Goal: find, among 10 crystals that contain oxygen, a crystal whose effective electron mass is within 0.050 mₑ of 2.374 mₑ. The effective electron mass of each candidate is calculated separately with rev-vdW-DF2 in CP2K. Earlier calculations give the band gap of each candidate, listed below.

```
candidate         structure  band gap (eV)
OsO4                   C2/c            3.3
HfPbSO2              P4/mmm            1.4
SrTiO3                 P4mm            1.8
TiO2               I4_1/amd            2.0
BaCdTeO                Cmcm            0.8
MoO3                   Pnma            1.7
BaTiO3                 P4mm            1.7
SrTiO3     cubic perovskite            1.8
Lu4Ti3O12               R-3            2.7
Hf3GeO8                Cmmm            2.4
```

The search draws on a trend seen earlier for crystals that contain oxygen: a larger band gap mostly comes with a larger effective electron mass.

1. The first candidate is BaTiO3, with an effective electron mass of 0.609 mₑ.
2. The result falls short of the target. Moving to a larger band gap, we take OsO4 (3.3 eV), which gives 2.397 mₑ.

This is the crystal the search was looking for.